**Tuning the maximum zone-centre vibration frequency of CaAgAs (P-62m) through the share of As replaced by P**

At which share of As replaced by P does CaAgAs (P-62m) reach a maximum zone-centre vibration frequency of 242.20 cm⁻¹, within 4.00 cm⁻¹? This is answered with MACE-MPA-0+D3(BJ) calculations in MACE. Only the settings 0, 33.3, 66.7 and 100 % are available for calculation.

A first calculation at 66.7 % gives 255.10 cm⁻¹. The value is too high. The direction is not yet known, so a further run is made at 100 %. It yields 265.51 cm⁻¹. Drawing a straight line through the last two runs gives about 25 %. At 33.3 %, the nearest available setting, the result is 233.07 cm⁻¹. The settings 33.3 % and 66.7 % are neighbours among those available. The target of 242.20 cm⁻¹ lies between their results. Neither result is within the tolerance. The closer one comes from 33.3 %, with 233.07 cm⁻¹. A straight line between the two results reaches the target at about 47 %.